### A crystal of specified defect formation energy from oxygen interstitials in crystals that contain oxygen

Among 10 oxygen interstitials in crystals that contain oxygen, one with a defect formation energy of 5.96 eV, within 0.20 eV, is sought. Candidates are calculated one at a time with PET-OMat-S in UPET 0.3.1. For each candidate, the maximum shift of a host atom from earlier calculations is as follows.

```
candidate,crystal structure,defect,max. shift of a host atom (Å)
Zr4O,R-3,"O interstitial, cell of 31 atoms",0.042
La2O3,Ia-3,"O interstitial, cell of 41 atoms",1.228
CuO,P4_2/mmc,"O interstitial, cell of 33 atoms",0.690
GeO2,P4_2/mnm,"O interstitial, −2% biaxial strain in the (001) plane, cell of 25 atoms",0.590
SiO2,P4_12_12,"O interstitial, cell of 25 atoms",0.869
RuO2,P4_2/mnm,"O interstitial, cell of 25 atoms",0.693
CdO,rock salt,"O interstitial, cell of 33 atoms",0.709
Hf6O,P-31c,"O interstitial, cell of 43 atoms",0.025
Cu2O,Pn-3m,"O interstitial, cell of 25 atoms",0.397
ZnO,rock salt,"O interstitial, cell of 33 atoms",0.705
```

For oxygen interstitials in crystals that contain oxygen, earlier results link a larger maximum shift of a host atom mostly to a higher defect formation energy. The search uses this to choose candidates.

1. Starting with the O interstitial in La2O3 gives 6.25 eV.
2. To bring the value down, the O interstitial in SiO2 with a smaller maximum shift of a host atom (0.869 Å) is calculated next: 6.09 eV.

This crystal meets the target 5.96 eV within the tolerance and ends the search after two runs.